Which of 13 films with (110) faces has an ionisation energy of 5.998 eV, within 0.090 eV? To find out, I calculated the ionisation energy for one candidate at a time. I used PBE in VASP. The table below lists the band gap of each candidate. These values come from earlier calculations.

| candidate | crystal structure | film | band gap (eV) |
|---|---|---|---|
| CdS(110) | zinc blende | 18.8 Å | 1.347 |
| BaTe(110) | rock salt | 22.6 Å | 1.296 |
| Si2Sn(110) | Imma | 5.8 Å, H-capped | 2.146 |
| Tl2AsP(110) | – | 9 Å, P at the surface | 0.340 |
| HfC(110) | zinc blende | 3.6 Å | 0.594 |
| Mg3Zn2O5(110) | I4/mmm | 6.4 Å | 2.068 |
| AgBiO2(110) | Pmc2_1 | 7.0 Å | 1.213 |
| RbBr(110) | rock salt | 12.4 Å | 3.659 |
| InP(110) | zinc blende | 6.3 Å | 0.730 |
| HfNiSn(110) | half-Heusler | 4.3 Å | 0.281 |
| LiCl(110) | rock salt | 3.6 Å | 5.294 |
| ZrHfO4(110) | I4_1/a | 7.2 Å | 3.612 |
| TiSnS4(110) | Imma | 7.6 Å | 0.623 |

Among films with (110) faces, a larger band gap mostly goes with a higher ionisation energy. This is known from earlier results. It helps us choose the next candidate.

The search begins with InP(110). Its ionisation energy is 5.216 eV. The last result is below the target. So I looked for a larger band gap. Si2Sn(110) has a band gap of 2.146 eV and gives 5.225 eV. This is too low. The next choice is ZrHfO4(110), which has a larger band gap of 3.612 eV. Its result is 5.948 eV. The target of 5.998 eV is met within the tolerance. The search over crystals took three runs.